At which pressure does the density of CdSnO2 (P4mm) come to 7.2 g/cm³, within 0.1 g/cm³? Calculations with PBE+D3(BJ), performed in Quantum ESPRESSO, are used to answer this. Only the following settings can be evaluated: 0, 1.5, 3, 4.5 and 6 GPa.

A first calculation at 0 GPa yields 6.4 g/cm³. With the result too low, the next setting is chosen on the side indicated by physics: pressure raises the density. The run at 1.5 GPa returns 6.7 g/cm³. A linear estimate from the last two runs places the target near 4.0 GPa. The run is therefore made at 4.5 GPa, the closest available setting, and gives 7.2 g/cm³. The result agrees with the target of 7.2 g/cm³ within the tolerance, so no further runs are needed.